For Si4GeSnC4 (P3m1), the volume per atom is to be brought to 12.825 Å³, within 0.030 Å³, by varying the biaxial strain in the (10-10) plane. Calculations with PBEsol in GPAW 26.7.0 supply the values. Only the settings -2, -1, 0, +1 and +2 % can be computed.

A first calculation at -1 % yields 12.972 Å³. The current result is too high, and stretching a crystal usually gives it more volume. This points to -2 % as the next setting. The run there gives 12.806 Å³. This meets the tolerance. The search is complete. By interpolation between the runs, the value of exactly 12.825 Å³ falls at about -1.89 %.